The work function of 10 films that contain silver is calculated one by one with PBEsol (unnamed code) until one reaches 3.917 eV within 0.050 eV.

Earlier calculations give the following mean nearest-neighbour distance for the candidates.

```
candidate	crystal structure	film	mean nearest-neighbour distance (Å)
Ag3Au2(0001)	–	12 Å, Ag at the surface	2.8650
CuAg2Sn(010)	P2_1/m	9.1 Å	2.7104
NiCu2Ag(010)	P2_1/m	5.3 Å	2.4346
Li2CdAg(110)	F-43m	6.9 Å	2.6961
Li4Cd2AgHg(110)	–	9 Å, Hg at the surface	2.7804
AcLaAg2(111)	–	9 Å, Ag at the surface	3.1900
ThAg2(11-20)	P6/mmm	4.8 Å	3.0465
Fe3Co5Ag2(110)	–	10 Å, Ag at the surface	2.3820
TiAlAg2(110)	P4/mmm	4.2 Å	2.6598
TaAgS3(110)	Cmcm	13.0 Å	2.4350
```

Among films that contain silver, those with a larger mean nearest-neighbour distance have mostly had a smaller work function in earlier results, so the search uses mean nearest-neighbour distance as a guide.

Began with Fe3Co5Ag2(110), which gives 4.867 eV.

Too high, so the search moves to a larger mean nearest-neighbour distance. Li4Cd2AgHg(110), with 2.7804 Å, gives 3.898 eV.

This is the crystal sought. Search closed.